Calculations with PBE in SIESTA were run on 12 crystals of the Cu3Au type, one at a time, to find one whose maximum atomic spin moment reached 4.002 μB within 0.100 μB. Values of mean nearest-neighbour distance from earlier calculations, one per candidate:

| candidate | mean nearest-neighbour distance (Å) |
|---|---|
| NiPd3 | 2.7289 |
| Co3Ir | 2.5659 |
| FePt3 | 2.7651 |
| Fe3Pd | 2.6377 |
| Ni3Cu | 2.5051 |
| AlNi3 | 2.5276 |
| Co3W | 2.5423 |
| TiCo3 | 2.5428 |
| MnPd3 | 2.7718 |
| GaNi3 | 2.5415 |
| CoCu3 | 2.5502 |
| CrIr3 | 2.6980 |

Among crystals of the Cu3Au type, a larger mean nearest-neighbour distance had mostly gone with a larger maximum atomic spin moment in earlier results. The search was steered by this. First candidate: FePt3. Its maximum atomic spin moment came out as 3.353 μB. Below target, so the search went to MnPd3, whose mean nearest-neighbour distance of 2.7718 Å is larger. Result: 3.940 μB. The value fell within the tolerance, so the search ended with this crystal.